We determine the pressure for which the lattice parameter c of TiWO5 (Pmn2_1) equals 12.4398 Å within 0.0300 Å, and we do so by running PBEsol calculations in the unnamed plane-wave code. We can only run the calculations at 0, 5, 10 and 15 GPa.

We begin with a run at 0 GPa, which gives 12.5261 Å.

So far the result is too high. We know that pressure usually shortens the lattice parameters. This points to 10 GPa, which yields 12.2625 Å.

We fit a straight line to the last two runs and find the target at roughly 3.3 GPa. Running at 5 GPa, the nearest available setting, gives 12.3907 Å.

Settings 0 GPa and 5 GPa sit next to each other, and their results enclose 12.4398 Å. Neither one is close enough, so the search ends without a match. The nearest result comes from 5 GPa (12.3907 Å). Interpolating linearly between them gives about 3.2 GPa.

Here are all the runs described above, listed from first to last:

| pressure (GPa) | c (Å) |
|---|---|
| 0 | 12.5261 |
| 10 | 12.2625 |
| 5 | 12.3907 |